The target is a phonon-limited hole mobility at 300 K across the stress of 88.01 cm²/(V s) for InBN2 (P-4m2), with a tolerance of 0.70 cm²/(V s). The setting varied is the strain along [001] under uniaxial stress. Each run uses r2SCAN in VASP. For the mobility, the bands were fitted to HSE06 in VASP, and the electron–phonon couplings come from a GGA in Quantum ESPRESSO. Calculations are available only at -1.5, 0, +1.5 and +3 %.

The first run is at 0 %. It gives 83.20 cm²/(V s).

The value so far is below the target. The direction of change is not yet known. A second run at −1.5 % gives 87.58 cm²/(V s).

This value is close enough to the target. The search is complete.